Selecting from crystals that contain germanium by minimum direct gap

We have 17 crystals that contain germanium and want one with a minimum direct gap of 5.3 eV, within 0.2 eV. The minimum direct gap is calculated for one candidate at a time, with HSE06@PBE using GPAW 26.7.0. The crystal structures were relaxed beforehand with PBE, a different method from the one used for these values.

For each candidate we already know the mean atomic mass, as the following table shows.

\begin{tabular}{lrr}
\hline
candidate & structure & mean atomic mass (u) \\
\hline
Ge5SnN8 & F-43m & 42.4 \\
Hf2GeN4 & P2\_1/m & 69.4 \\
SiGeO4 & Cc & 27.5 \\
Ge8Te3Se3S2 & Pmm2 & 79.1 \\
GeTe & rock salt & 100.1 \\
SiGeN2O & Cc & 28.9 \\
ZrHf2GeO8 & Amm2 & 54.1 \\
Ge2SnO6 & C222 & 40.0 \\
Zn5Ge3O8 & Pm & 42.0 \\
CsNaGeAs2 & Ima2 & 75.7 \\
Si2GeSn3S12 & P1 & 48.3 \\
ZrHfGe2O8 & I-4m2 & 45.2 \\
RuGe & P2\_13 & 86.8 \\
Ge2SnN4 & Pm & 45.7 \\
HfZn4Si2GeN8 & P1 & 42.6 \\
Si14GeSn & P-42m & 36.5 \\
ZrGeO4 & I4\_1/a & 38.0 \\
\hline
\end{tabular}

In earlier results for crystals that contain germanium, the mean atomic mass and the minimum direct gap have mostly moved in opposite directions, so that a higher mean atomic mass usually means a smaller minimum direct gap. We follow this pattern when choosing the next candidate.

The first candidate is Ge8Te3Se3S2, with a minimum direct gap of 0.7 eV. Below the target: a lower mean atomic mass is needed, and SiGeO4, at 27.5 u, gives 6.2 eV. A linear estimate from the two most recent results suggests a mean atomic mass of roughly 35.9 u. The closest candidate left is Si14GeSn, at 36.5 u, which yields 0.9 eV. Joining the last two results with a straight line points to a mean atomic mass near 29.0 u. The closest remaining candidate is SiGeN2O, at 28.9 u, which yields 5.2 eV. This crystal therefore meets the target, and the search stops after four runs.